Which of 9 crystals of space group R3m has a maximum zone-centre phonon frequency without LO shift of 617.56 cm⁻¹, within 20.00 cm⁻¹? The maximum zone-centre phonon frequency without LO shift is calculated for one candidate at a time with PBEsol in the unnamed code.

The table below summarises the mean nearest-neighbour distance for each candidate, taken from earlier calculations.

```
candidate  mean nearest-neighbour distance (Å)
AlB4As2P3                                 2.03
Al2BiSb                                   2.69
Al4CdAs4S                                 2.43
AgCSN                                     1.54
Cs4CdAsP                                  3.09
Ga5As3P2                                  2.40
Cd2AsCl                                   2.60
GeC                                       1.97
NbRuCN                                    2.06
```

A guide for the search comes from earlier results for crystals of space group R3m. Within this group, a larger mean nearest-neighbour distance mostly goes with a lower maximum zone-centre phonon frequency without LO shift.

Starting with GeC, the calculated maximum zone-centre phonon frequency without LO shift is 771.28 cm⁻¹.

The value is too high. We move to a larger mean nearest-neighbour distance and take NbRuCN (2.06 Å), which gives 752.88 cm⁻¹.

Since the value is too high, the next crystal should have a larger mean nearest-neighbour distance. The choice is Ga5As3P2, at 2.40 Å, and it yields 367.37 cm⁻¹.

The search ends here without a match. From the results so far and the rule that guided the search, the wanted crystal should have a mean nearest-neighbour distance between 2.06 Å and 2.40 Å, but none of the untried candidates falls in that range. The closest result was that of NbRuCN, with 752.88 cm⁻¹.